This search looks for the biaxial strain in the (001) plane at which the maximum atomic spin moment of MnN (I4/mmm) equals 2.851 μB within 0.006 μB. Each run is a PBEsol+SOC calculation in VASP. I took the structures from an earlier relaxation with PBEsol. Calculations can be run at -1, 0, +1 and +2 %, but not at values in between or beyond these.

The first run, at 0 %, gives 2.898 μB. That is too high, and one run does not tell me which way to go, so I make a second run at +1 %. It gives 2.941 μB.

The straight line through the last two results crosses the target at about −1.1 %. At the nearest setting, −1 %, I get 2.852 μB. The search is complete after three runs, as the result falls within the tolerance.